### Finding the pressure that gives AgInTe2 (I-42d) a chosen maximum zone-centre phonon frequency without LO shift

Using PBEsol in the unnamed code, we will search for the pressure at which the maximum zone-centre phonon frequency without LO shift of AgInTe2 (I-42d) comes to 170.6 cm⁻¹, allowing a deviation of 0.6 cm⁻¹. For this question, the allowed settings are 0, 0.5, 1, 1.5 and 2 GPa. A run at any other setting is not possible.

As a first run, we take 0 GPa. This gives 164.9 cm⁻¹. The first run already used a setting at the end of the range, and its value came out too low. That leaves only the settings on one side of it, so the next run uses 0.5 GPa. It gives 168.0 cm⁻¹. Using a straight line through the two latest results, the estimate is about 0.92 GPa. The closest setting we can use is 1 GPa, and it yields 170.9 cm⁻¹. We are now within the tolerance, which ends the search after three runs.